Which of 14 crystals of space group Cm has a band gap of 2.75 eV, within 0.10 eV? To answer this, we calculated the band gap of the candidates one at a time, with r2SCAN in GPAW. All calculations start from structures that had previously been relaxed with PBE. For each candidate we already had the mean atomic mass, as shown in the following table.

```
candidate   mean atomic mass (u)
Zn4TeSe3                      78
Ga3AlN4                       37
Si7Ge3                        41
Ge2Bi2Te5                    133
CuAg2TeS3I                    79
Zr2HfGeO8                     47
Al2SbAs                       63
B4SbAsP2                      38
Li2CuTeS3I                    54
TiTaSiGe                      82
In4SbAsP2                     90
Al4SbAsP2                     46
Ga4SbAsP2                     67
Al2Ga2AsP3                    45
```

The selection was guided by the trend seen earlier for crystals of space group Cm, in which a higher mean atomic mass mostly comes with a smaller band gap.

1. Our starting point was Ga4SbAsP2, for which the calculation gave 0.25 eV.
2. With the value below the target, we moved to Ga3AlN4, whose mean atomic mass of 37 u is lower, and found 2.81 eV.

This is the crystal that was sought, so the search ended here after two runs.